**Finding the biaxial strain in the plane normal to [001] that gives HgTe (zinc blende) a target shortest interatomic distance**

The shortest interatomic distance of HgTe (zinc blende) depends on the biaxial strain in the plane normal to [001]. Which biaxial strain in the plane normal to [001] gives 2.861 Å, within 0.001 Å? r2SCAN calculations in the unnamed plane-wave code are used to find out. Runs are available only at 0, +0.5, +1, +2.5 and +3 %.

The search starts at 0 %. The result is 2.846 Å.

Current value: too low. It is known that stretching a crystal usually moves its atoms apart. That points to +0.5 %, which gives 2.849 Å.

A straight line through the last two runs reaches the target at about +2.50 %. The nearest setting available is +2.5 %. It gives 2.861 Å.

This is within the tolerance. The search ends.